## Identifying one of the crystals of three elements with a specified effective hole mass

This entry records a search among 10 crystals of three elements for one with an effective hole mass of 2.919 mₑ, to within 0.060 mₑ. Candidates are calculated one after another using RPBE in VASP. All calculations start from geometries relaxed with PBE. The candidates and their band gap, as obtained in earlier calculations, are as follows.

| candidate | band gap (eV) |
|---|---|
| LiTaO3 (R-3c) | 3.254 |
| Al3As2P (Cmc2_1) | 1.897 |
| LiReO4 (Fd-3m) | 4.108 |
| HfCdO3 (Cm) | 2.155 |
| Al6AsP5 (P31m) | 1.988 |
| Cs5Ca2As3 (I4/mmm) | 0.318 |
| SiGe5N8 (R-3m) | 2.111 |
| AlGaS3 (R3c) | 1.481 |
| Al6As5P (P31m) | 1.855 |
| Al3AsP2 (Cm) | 1.581 |

In earlier work on crystals of three elements, crystals with a larger band gap have mostly shown a larger effective hole mass. The next candidate is chosen with this in mind.

The first calculation, for Al3AsP2, yielded 0.315 mₑ. The value lies below the target. The next calculation was for LiReO4, which has a larger band gap (4.108 eV), and the result was 2.916 mₑ. This identifies the crystal in question, and no further candidates were examined.